At which strain along [100] under uniaxial stress does the volume per atom of Ti2Pt2SiGe (P-4m2) come to 16.795 Å³, within 0.010 Å³? Calculations with PBEsol, run in the unnamed plane-wave code, are used to find out. Runs can be carried out at -3.6, -2.4, -1.2 and 0 %, and nowhere in between.

The initial calculation, at 0 %, returns 16.940 Å³.

At this stage the result is too high. It is known that stretching a crystal usually gives it more volume, so the search moved to -2.4 %, which gave 16.802 Å³. As this is within the tolerance around the target, the search ends.